## Finding a crystal with a given elastic constant C12 among crystals that contain tin

Target elastic constant C12 66.8 GPa, tolerance 6.0 GPa, among 15 crystals that contain tin. Calculations one candidate at a time, MACE-MPA-0 in MACE.

Known mean nearest-neighbour distance per candidate, taken from previous calculations:

```
candidate    structure  mean nearest-neighbour distance (Å)
GeSnTeSe           R3m                               2.8528
HfSnO3             R3m                               2.0856
ZrHf2SnO8          R3m                               2.2017
InCuGeSnO6          R3                               1.9923
Co7Ag2Sn3         P3m1                               2.5259
SiSnC4            P3m1                               1.7784
Au2PdSn3         P-3m1                               2.8034
In2AuSn          P-6m2                               2.9861
Ge3SnPb2         I-4m2                               2.7102
RbSn2Sb3O12        R-3                               1.9814
Sr2SnPbO6        Fm-3m                               2.2463
GeSn          wurtzite                               2.6477
NiSnSe           P2_13                               2.4913
Li2LaSn        Heusler                               3.0322
SnC7             P-43m                               1.6831
```

For crystals that contain tin, mean nearest-neighbour distance and elastic constant C12 have mostly moved in opposite directions in earlier results: a larger mean nearest-neighbour distance, a lower elastic constant C12. Candidates are picked accordingly.

For ZrHf2SnO8, calculated first, the result is 149.9 GPa.

The result is too high. The next candidate is GeSnTeSe, with a larger mean nearest-neighbour distance of 2.8528 Å. It gives 20.2 GPa.

Linear estimate from the last two results: mean nearest-neighbour distance about 2.6189 Å. Closest remaining candidate GeSn (2.6477 Å) gives 41.5 GPa.

From a linear estimate the target lies at a mean nearest-neighbour distance of about 2.4041 Å. NiSnSe, with 2.4913 Å, comes nearest of those left and gives 63.3 GPa.

This crystal meets the target within tolerance, found after four runs. End of search.